This memo describes a search for the biaxial strain in the (001) plane at which CoCu (Pmm2) has a density of 9.45 g/cm³, within 0.02 g/cm³. Each run is a calculation with PBEsol in GPAW 26.7.0. Calculations can be run only at the following settings: -1.5, -0.75, 0, +0.75 and +1.5 %.

A first run at 0 % gives 9.30 g/cm³. So far the result is too low. It is known that stretching a crystal usually lowers its density, and this points to -1.5 % as the next setting. That run gives 9.45 g/cm³. At -1.5 %, the result is 9.45 g/cm³, which meets the target. The search took two runs.